Out of 15 point defects in crystals that contain sulfur, which one comes to a change in volume per atom of 2.1 %, within 0.2 %? We check the candidates one after another with r2SCAN in the unnamed plane-wave code. From previous calculations, the candidates have these values of distance to the site's neighbours:

```
candidate  crystal structure                      defect  mean distance to neighbours (Å)
ReMoTe2S2               Imm2                      25% Sb                           2.6701
CaLa2S4                I-42d  Se-doped, cell of 28 atoms                           3.1655
Zr2SN2              P6_3/mmc   F-doped, cell of 40 atoms                           2.9652
Cd6Se5S                   R3  Cu-doped, cell of 24 atoms                           2.4080
GaInS3                   R3c  Pb-doped, cell of 40 atoms                           2.7746
CuIrGeS4                Imma  Al-doped, cell of 28 atoms                           2.3976
Ir3S8                    R-3  As-doped, cell of 33 atoms                           2.4071
Mg2Zn3S5                 R3m                    6.67% Br                           2.7028
PbSbS2Br                C2/m  As-doped, cell of 30 atoms                           2.8413
CdS                 wurtzite  Ge-doped, cell of 48 atoms                           2.6585
Cd5SeS4                  R3m  As-doped, cell of 30 atoms                           2.5856
GaCuHg2S4                I-4                      25% Ag                           2.5267
Ta3S5                     P1  As-doped, cell of 32 atoms                           2.5767
ScIn3S6                   R3  Ti-doped, cell of 40 atoms                           2.5146
AlCuHg2S4                I-4  In-doped, cell of 40 atoms                           2.5381
```

The choice is guided by a pattern seen earlier in point defects in crystals that contain sulfur. Those whose distance to the site's neighbours is larger mostly have a larger change in volume per atom.

The search begins with As-doped Ir3S8, giving 0.0 %.

The result is below the target, so we turn to a crystal with a larger distance to the site's neighbours, namely ReMoTe2S2 with 25% Sb (2.6701 Å), which gives 2.1 %.

This is the crystal we were looking for.